**Searching among crystals of space group Pnnm for a chosen mean nearest-neighbour distance**

Which of 10 crystals of space group Pnnm has a mean nearest-neighbour distance of 1.75 Å, within 0.03 Å? To answer this, LDA calculations are run in GPAW 26.7.0 on one candidate after another. The following table gives the mean atomic mass of each candidate, which is known beforehand.

```
candidate  mean atomic mass (u)
FeP2                      39.26
CrB4                      19.05
MnCrTe2                   90.53
OsP2                      84.06
CuSe2                     73.83
OsAs2                    113.36
RuB4                      28.86
FeAs2                     68.56
RuSe2                     86.34
OsSb2                    144.58
```

The choice was guided by a trend seen in earlier results for crystals of space group Pnnm, namely that a higher mean atomic mass mostly comes with a larger mean nearest-neighbour distance. The first calculation is made for OsSb2 and gives 2.60 Å. With the result too high, FeP2 is chosen next for its lower mean atomic mass of 39.26 u. It gives 2.20 Å. This is too high, so a crystal with a lower mean atomic mass is tried next: CrB4, whose mean atomic mass is 19.05 u. It gives 1.77 Å. Since this lies within the tolerance, the crystal in question is the one sought, and the search stops after three runs.